Among 12 crystals that contain fluorine, a crystal with a minimum direct gap of 3.05 eV, within 0.30 eV, is sought. Each candidate is calculated in turn with AM05 using VASP 6.6.1. Prior to these calculations, the structures were relaxed with r2SCAN.

Each candidate is listed below with its mean atomic mass, which is already known.

| candidate | mean atomic mass (u) |
|---|---|
| Rb2KInF6 (Fm-3m) | 43.9 |
| CaF2 (Pnma) | 26.0 |
| Rb2KScF6 (Fm-3m) | 36.9 |
| CaF2 (rutile) | 26.0 |
| CaF2 (fluorite) | 26.0 |
| Sr2Au2SeSF2 (P4mm) | 89.8 |
| K2GeF6 (P-3m1) | 29.4 |
| CaF2 (Pnnm) | 26.0 |
| Sr2Cu2SeSF2 (P4mm) | 56.4 |
| ZrIn2F6 (C2/m) | 48.3 |
| K2TiF6 (P-3m1) | 26.7 |
| CaF2 (P6_3/mmc) | 26.0 |

Among crystals that contain fluorine, those with a higher mean atomic mass have mostly had a smaller minimum direct gap in earlier results, and the search uses this as a guide.

1. Candidate 1 is CaF2 (P6_3/mmc), and the result is 6.08 eV.
2. Too high. Moving to a higher mean atomic mass, the next candidate is ZrIn2F6 (48.3 u), with a result of 3.24 eV.

This lies inside the tolerance, which identifies this crystal as the one sought.